The task is to find the pressure at which the lattice parameter a of Ba2SiO4 (Pnma) reaches 7.46 Å, within 0.01 Å. Calculations with PET-OMAD-S in UPET 0.3.1 answer it. The search is limited to 0, 1.5, 3 and 6 GPa. Runs cannot be made at any other setting.

The search starts at 0 GPa. The result is 7.49 Å.

The value so far is too high. It is known that pressure usually shortens the lattice parameters. The next setting is therefore 3 GPa. It gives 7.43 Å.

A straight line through the last two runs reaches the target at about 1.5 GPa. The nearest available setting is 1.5 GPa. It gives 7.46 Å.

This is within the tolerance. The search ends.